NbReMo2S8 (P-6m2): adjusting the biaxial strain in the (0001) plane to match a given in-plane stress

Let us find the biaxial strain in the (0001) plane at which NbReMo2S8 (P-6m2) reaches an in-plane stress of 2.0 GPa, to within 0.4 GPa. We try settings one at a time, calculating each with VASP at the PBE+D3(BJ) level. For this exercise, a calculation can be done at -1.6, -0.8, +0.8 and +1.6 %, but not in between or beyond these values.

We start at +1.6 %. The result is 3.6 GPa. With the result too high, we use a piece of physics: more stretching needs more tensile stress. That puts the next setting at -0.8 %, and the calculation gives -1.8 GPa.

From the last two results, a straight line suggests about +0.89 %. So we try +0.8 %, the nearest available setting. The result is 1.8 GPa. This meets the target of 2.0 GPa within the tolerance, which took three runs in all.

All of the runs so far are collected in the following table, listed in the order they were made.

| strain (%) | in-plane stress (GPa) |
|---|---|
| 1.6 | 3.6 |
| -0.8 | -1.8 |
| 0.8 | 1.8 |